# Required strain along [0001] under uniaxial stress for a given minimum direct gap of InP (wurtzite)

The question is at which strain along [0001] under uniaxial stress the minimum direct gap of InP (wurtzite) reaches 1.81 eV, within 0.02 eV. I answer it with PBE0@PBE calculations in GPAW. Before these calculations, all structures had been relaxed with PBEsol. The settings open to me are 0, +1.2, +2.4 and +3.6 %. Nothing in between can be run.

A first calculation at 0 % yields 2.04 eV. The first run was at the end of the setting range, and its value was too high. With only one direction left, I moved to +1.2 %, which gave 1.93 eV. A straight line through the last two runs reaches the target at about +2.5 %. The nearest available setting is +2.4 %, which gives 1.82 eV. That is within tolerance, so I stopped there.